## Finding the share of Se replaced by Te that gives Pt3Se4S2 (single layer) the wanted formation energy

Here we search for the share of Se replaced by Te that gives Pt3Se4S2 (single layer) a formation energy of -0.341 eV/atom, within 0.003 eV/atom. Each run is a calculation with PBEsol in VASP 6.6.1. One practical point before we go on: calculations can be done only at 0, 25, 50, 75 and 100 %.

The first run, at 75 %, gives -0.323 eV/atom. We are above the target, and one run is not enough to know the direction. So the next run is at 100 %, and it gives -0.314 eV/atom. A straight line through the last two runs reaches the target at about 25 %. The nearest setting available is 25 %, and it gives -0.359 eV/atom. With a straight line through the two latest results, we expect the target near 55 %. The nearest setting we have is 50 %, and there we get -0.341 eV/atom. Good, that lies within the tolerance of the target value. The search ends here.